Which of the crystals of two elements has the wanted volume per atom

Using PW91 in VASP, we calculate the volume per atom of 9 crystals of two elements one at a time until one lies within 0.6 Å³ of 20.6 Å³.

The mean atomic mass needs no new calculation. Its values for all candidates are:

| candidate | structure | mean atomic mass (u) |
|---|---|---|
| LaTe | rock salt | 133.25 |
| BeTe | zinc blende | 68.31 |
| ZnS | wurtzite | 48.72 |
| In2Au | antifluorite | 142.20 |
| HfO2 | rutile | 70.16 |
| GaAs | zinc blende | 72.32 |
| KI | rock salt | 83.00 |
| TaSe2 | CdI2 type | 112.96 |
| MgTe | wurtzite | 75.95 |

Within crystals of two elements, earlier results show that the volume per atom is mostly larger when the mean atomic mass is higher. Candidates are chosen with this in mind.

The first candidate is BeTe. Its volume per atom comes out as 22.8 Å³. This is too high, so the next candidate has a lower mean atomic mass: ZnS, with 48.72 u. It gives 20.2 Å³. The search ends with this crystal, which meets the target after two runs.